Which share of S replaced by Se gives AgGaS2 (I-42d) the lattice parameter a we want?

In this exercise, we look for the share of S replaced by Se at which AgGaS2 (I-42d) has a lattice parameter a of 5.6659 Å, to within 0.0100 Å. The calculations use LDA in CP2K. In this exercise, calculations are limited to 0, 25, 75 and 100 %.

At 75 %, the first calculation gives 5.7954 Å. This value is above the target. With only one point, the direction is not yet clear, so we try 25 % next and get 5.6623 Å. That is close enough to the target of 5.6659 Å, and we stop after two runs.